**Which strain along [0001] under uniaxial stress gives ZnS (wurtzite) the wanted minimum direct gap**

The task is to find the strain along [0001] under uniaxial stress at which ZnS (wurtzite) has a minimum direct gap of 2.911 eV, to within 0.007 eV. The calculations use r2SCAN in VASP. The crystal structures were relaxed with PBEsol before these calculations. The calculations can be set up for the following settings and no others: -1, -0.5, 0, +0.5 and +1 %.

Starting at -0.5 % gives 2.924 eV. This is too high, and one run does not show which way to go. A second run at -1 % gives 2.954 eV.

Since the last change led away from the target, we try 0 % instead and obtain 2.891 eV. No available setting meets the target of 2.911 eV. It lies between the results for the neighbouring settings -0.5 % and 0 %, but both miss the tolerance. The best of the two is -0.5 %, which gives 2.924 eV. Linear interpolation places the target near -0.30 %.